**Choosing one of the films with (010) faces that contain platinum by its maximum atomic spin moment**

Among 9 films with (010) faces that contain platinum, I searched for the one whose maximum atomic spin moment is 1.81 μB, with a tolerance of 0.09 μB. I calculated the maximum atomic spin moment for each candidate in turn using PBEsol in VASP 6.6.1.

The following table shows the density of states near the Fermi level of the candidates, as known from earlier calculations.

```
candidate        crystal structure   film  DOS within 0.2 eV of the Fermi level (states/eV per atom)
Fe3NiPdPt(010)                Amm2  5.5 Å                                                      0.934
Co3PdPt2O6(010)               C2/m  8.4 Å                                                      0.517
Al3CoNiPt(010)                Amm2  8.2 Å                                                      0.449
CoCu5Pt(010)                    Cm  3.9 Å                                                      0.765
Fe2Co2NiPt(010)               Amm2  7.3 Å                                                      1.064
CoPt2Rh(010)                  C2/m  6.7 Å                                                      1.586
NiCu2Pt(010)                    Cm  6.6 Å                                                      0.970
CoNi2Pt2(010)                 Imm2  7.2 Å                                                      1.392
CoNiPt(010)                   Imm2  3.6 Å                                                      1.522
```

Since earlier results for films with (010) faces that contain platinum show that a higher density of states near the Fermi level mostly means a larger maximum atomic spin moment, I used the density of states near the Fermi level to decide where to look next.

My first calculation was for Fe2Co2NiPt(010), with a result of 2.93 μB.

This was too high, so I chose a crystal with a lower density of states near the Fermi level next: Al3CoNiPt(010), whose density of states near the Fermi level is 0.449 states/eV per atom. It gave 0.25 μB.

Using the last two results for a linear estimate, I expected the target at a density of states near the Fermi level of about 0.807 states/eV per atom. Among the remaining crystals, CoCu5Pt(010) with 0.765 states/eV per atom was the nearest, and its result was 1.87 μB.

So this is the crystal I was searching for, and I stopped at this point.